# Matching a target density within a set of crystals of two elements

We calculate the density of 11 crystals of two elements one by one with revPBE+D4 in GPAW 26.7.0 until one reaches 4.9 g/cm³ within 0.2 g/cm³.

Each candidate comes with a known mean atomic mass, collected in the table below.

| candidate | mean atomic mass (u) |
|---|---|
| NbC (rock salt) | 52.46 |
| SiC (wurtzite) | 20.05 |
| ZrS2 (CdI2 type) | 51.78 |
| MoS2 (P-3m1) | 53.36 |
| PtS2 (CdI2 type) | 86.40 |
| AlN (rock salt) | 20.49 |
| ZrS (rock salt) | 61.64 |
| TiC (rock salt) | 29.94 |
| CdTe (zinc blende) | 120.00 |
| ZnS (wurtzite) | 48.72 |
| NbB2 (P6/mmm) | 38.18 |

For crystals of two elements, earlier results link a higher mean atomic mass to a mostly higher density, and the search relies on this link. Our first calculation, for PtS2, gives a density of 8.7 g/cm³. The result is too high. A lower mean atomic mass points to SiC, with 20.05 u, and the calculation gives 3.2 g/cm³. A straight line through the last two results puts the target at a mean atomic mass of about 40.56 u. Of the remaining candidates, NbB2 comes closest, with 38.18 u, and gives 7.1 g/cm³. From a linear estimate through the last two results, the target lies at a mean atomic mass of about 27.95 u. The closest remaining crystal, TiC (29.94 u), gives 5.0 g/cm³. With this value within the tolerance, the search has found its crystal after four runs.